Question: at what pressure does the density of VPb2Se2ClO8 (P2_1) reach 6.14 g/cm³, within 0.03 g/cm³? I answered this with r2SCAN calculations in VASP 6.6.1. The setting can only take the values 0, 2, 4 and 6 GPa.

The initial calculation at 0 GPa gives 5.91 g/cm³.

The last value is too low, and pressure raises the density. The next setting is therefore 2 GPa, with a result of 6.14 g/cm³.

That is close enough to 6.14 g/cm³ to be within the tolerance, so no further runs are needed.